This search covers 10 crystals of space group C2/m that contain oxygen. The aim is a band gap of 5.2 eV, within 0.2 eV, calculated with r2SCAN+rVV10 in VASP, one crystal after another. We take structures that were relaxed beforehand with PBE, not with the method of these calculations.

We already have the mean atomic mass of each candidate, listed here:

| candidate | mean atomic mass (u) |
|---|---|
| TiV2WO8 | 38.5 |
| TiNb2VO8 | 34.4 |
| Mg3ZnO4 | 25.3 |
| Sr2TaSnO6 | 57.1 |
| CrPtO2 | 69.8 |
| Ga2O3 | 37.5 |
| Al2O3 | 20.4 |
| HfRuPb2O6 | 79.0 |
| HfSnO4 | 60.2 |
| Sr2MgB2O6 | 28.8 |

Among crystals of space group C2/m that contain oxygen, a higher mean atomic mass mostly goes with a smaller band gap, according to earlier results. The search uses this to pick candidates.

We start with HfSnO4 and get 3.1 eV. Since the value is too low, we try TiV2WO8, which has a lower mean atomic mass (38.5 u). Result: 0.0 eV. This does not fit the rule of thumb: TiV2WO8 lands further from the target. Other things besides the mean atomic mass matter, so we keep searching. We need a higher value and turn to Al2O3, with a lower mean atomic mass of 20.4 u. It returns 5.1 eV. This crystal is the one the search looks for, so it stops here.